# Setting the lattice parameter a of Ti5TlSe8 (C2/m) by pressure

The question is at which pressure the lattice parameter a of Ti5TlSe8 (C2/m) reaches 18.5830 Å, within 0.0200 Å. I answered it with PBE calculations in the unnamed plane-wave code. At the moment the only settings I can compute are 0, 1, 2 and 3 GPa.

At 0 GPa, the first result is 18.9094 Å. Right now the value is too high. Since pressure usually shortens the lattice parameters, I moved to 2 GPa. The value there is 18.6762 Å. From the last two runs, a linear estimate gives about 2.8 GPa. The closest available choice is 3 GPa. The result there is 18.5796 Å. That result meets the target within the tolerance. No further runs are needed.